We sought the shear strain ε_xz at which the energy above the undeformed crystal of ZnSiP2 (chalcopyrite) reaches 4.5 meV/atom, within 0.3 meV/atom. The energy above the undeformed crystal was calculated with PBEsol in the unnamed plane-wave code. Only +0.4, +0.8, +1.2, +1.6 and +2 % are available as settings for the runs.

At +1.2 %, the result is 2.4 meV/atom. It is known that the energy rises as the crystal is deformed further. The result so far was too low, so the next setting was +2 %. This gave 6.7 meV/atom. The results at +1.2 % and +2 % bracket the target. A run at +1.6 %, between them, gives 4.3 meV/atom. This meets the target within the tolerance. The search required three runs.

The table summarizes the runs described above in chronological order.

```
strain (%)  energy above the undeformed crystal (meV/atom)
1.2                                                    2.4
2                                                      6.7
1.6                                                    4.3
```